## Tuning the mean nearest-neighbour distance of GaAl3As4 (R3m) through the biaxial strain in the (0001) plane

Question: at which biaxial strain in the (0001) plane does the mean nearest-neighbour distance of GaAl3As4 (R3m) reach 2.434 Å, within 0.003 Å? Calculations with PBEsol in VASP 6.6.1 answer it. Runs are possible only at -3, -2, -1 and 0 %.

The search starts at -2 %, which gives 2.428 Å. Stretching a crystal usually moves its atoms apart. With the current value too low, the next setting is -1 %, which yields 2.443 Å. The target of 2.434 Å falls between the results for -2 % and -1 %, and neither is close enough. The best available is -2 %, with 2.428 Å. Interpolating linearly between the two gives about -1.6 %.